We want to find the biaxial strain in the (001) plane at which FeNi (P4/mmm) has a strain normal to the plane of 0.80 %, to within 0.10 %. The calculations use PBEsol in GPAW 26.7.0. Calculations can be done at -1.5, -0.75, +0.75 and +1.5 % and at no other settings.

Starting at -1.5 %, we obtain 1.51 %. We are too high at the moment. Recall that a crystal that is stretched in a plane usually gets thinner across it. Following that, we try +0.75 % next, which gives -0.72 %. A linear estimate from the last two points puts the target near -0.78 %, so we run at -0.75 %, the closest setting, and get 0.76 %. That is within the tolerance, so the search ends here after three runs.